Looking among crystals of space group P3m1 for one with a given elastic constant C12

Among 10 crystals of space group P3m1, which one reaches an elastic constant C12 of 55.99 GPa, within 2.00 GPa? Candidates are calculated one by one with LDA in SIESTA 5.4.2.

For each candidate, the mean nearest-neighbour distance is available from earlier calculations:

```
candidate	mean nearest-neighbour distance (Å)
LiInSe2	2.49
Mg2Cd2TeSe3	2.61
GaAlP2	2.35
MgCd2Se3	2.57
Al4Se3S	2.41
ZnCdHgS3	2.39
MgZnPI	2.41
NaLi5As2	2.56
B2PN	1.68
Hf2SeS3	2.53
```

Going by earlier results for crystals of space group P3m1, those with a larger mean nearest-neighbour distance mostly have a lower elastic constant C12. This guides which one to try.

First up is B2PN, which gives 84.92 GPa.

That is too high, so a crystal with a larger mean nearest-neighbour distance comes next: GaAlP2, whose mean nearest-neighbour distance is 2.35 Å. It gives 56.82 GPa.

It falls within the tolerance, so the crystal has been found.